Which crystal has a minimum direct gap of 4.01 eV, within 0.10 eV? There are 13 crystals of space group P-4m2 to choose from. We calculate the minimum direct gap for one at a time, with HSE06 in the unnamed code. The crystal structures were relaxed beforehand with PBEsol.

We start from the mean atomic mass, which is known for all candidates:

| candidate | mean atomic mass (u) |
|---|---|
| ZrTiO4 | 33.8 |
| Ni2PBr | 57.1 |
| NbInO4 | 45.3 |
| YNbO4 | 41.0 |
| Ni2SbBr | 79.8 |
| Ni2AsBr | 68.1 |
| LuNbO4 | 55.3 |
| ZrTlCuN2 | 77.4 |
| Hf3GeO8 | 61.3 |
| LaTaO4 | 64.0 |
| NbGaO4 | 37.8 |
| ZrGeO4 | 38.0 |
| Hf3TiO8 | 59.3 |

Among crystals of space group P-4m2, a higher mean atomic mass mostly goes with a smaller minimum direct gap. This is known from earlier results, and it guides our choice.

For NbGaO4, the first candidate, we get 3.74 eV. This is too low. So we pick a crystal with a lower mean atomic mass: ZrTiO4, with 33.8 u. It gives 4.02 eV. The search ends here, since this crystal is the one we looked for.